**Biaxial strain in the (001) plane as a control on the volume per atom of W3MoO12 (P4)**

My aim in this section is to find the biaxial strain in the (001) plane at which W3MoO12 (P4) attains a volume per atom of 13.404 Å³, to within 0.020 Å³. The calculations were done with PBEsol, using VASP 6.6.1. Calculations are available only at the following settings: -1.5, -1, -0.5 and 0 %.

The run at −1.5 %, with which I began, gives 13.191 Å³. It is known that stretching a crystal usually gives it more volume. With the current value too low, this points me towards −0.5 %, where the result is 13.410 Å³. The result falls within the tolerance, and two runs were enough to reach it. If I interpolate between the runs, the value 13.404 Å³ itself corresponds to about −0.527 %.